Choosing the share of Ti replaced by Nb that gives TiC (rock salt) a target density of states near the Fermi level

Problem: at which share of Ti replaced by Nb does the density of states near the Fermi level of TiC (rock salt) reach 0.225 states/eV per atom, within 0.009 states/eV per atom? We answer this with r2SCAN calculations in VASP 6.6.1. Structural relaxation was not part of these runs: it had been done before with PBEsol. Calculations are available only at the following settings: 0, 25, 50 and 75 %.

At 50 %, the first result is 0.293 states/eV per atom. The value is too high, but one result does not show the direction. A second run at 25 % gives 0.221 states/eV per atom. This is within the tolerance, so the search ends.